Finding the share of P replaced by Sb that gives a target maximum zone-centre vibration frequency for GaIn4P5 (Imm2)

Target: maximum zone-centre vibration frequency of GaIn4P5 (Imm2) equal to 340.9 cm⁻¹ within 6.0 cm⁻¹, varying share of P replaced by Sb. Method PET-OMAD-S, code UPET. The setting can only take the values 0, 40, 60, 80 and 100 %.

At 60 % the result is 326.4 cm⁻¹.
The value is below target. To find the direction, a second run at 100 % gives 197.3 cm⁻¹.
Since the last step went away from the target, a run at 0 % on the other side gives 344.6 cm⁻¹.
The target was 340.9 cm⁻¹, and this result is within the tolerance, which ends the search.